A target maximum zone-centre phonon frequency without LO shift among crystals of space group I4/mmm

Among 11 crystals of space group I4/mmm, we search for one with a maximum zone-centre phonon frequency without LO shift of 592.27 cm⁻¹ within 20.00 cm⁻¹, calculating each candidate separately with PET-OMat-S in UPET 0.3.1.

For each candidate, the mean nearest-neighbour distance was already available from earlier calculations:

```
candidate,mean nearest-neighbour distance (Å)
LaMn4In8,2.82
Al2InN3,2.03
MnAu2,2.78
Cu2Ir,2.58
Hf5C2N3,2.25
Li2As2C,2.15
LuNi2Ge2,2.49
ZrHf2Si2N5,2.02
Bi2SeO2,2.54
Hf4Sb4C,2.66
TiNbAl2,2.83
```

The choice was guided by earlier results for crystals of space group I4/mmm, among which those with a larger mean nearest-neighbour distance mostly have a lower maximum zone-centre phonon frequency without LO shift. The first calculation, for Hf4Sb4C, gives 355.82 cm⁻¹. This is too low, so a crystal with a smaller mean nearest-neighbour distance is next: LuNi2Ge2, whose mean nearest-neighbour distance is 2.49 Å. It gives 264.69 cm⁻¹. The result for LuNi2Ge2 moved away from the target, against the rule of thumb, so the mean nearest-neighbour distance is not all that counts. The search continues. Since the value is too low, the next candidate is Li2As2C, with a smaller mean nearest-neighbour distance of 2.15 Å. Its result is 1037.32 cm⁻¹. Because this is too high, we move to a larger mean nearest-neighbour distance and calculate Hf5C2N3, whose mean nearest-neighbour distance is 2.25 Å. This gives 603.94 cm⁻¹. The search stopped here, since this crystal gives the required value within the tolerance.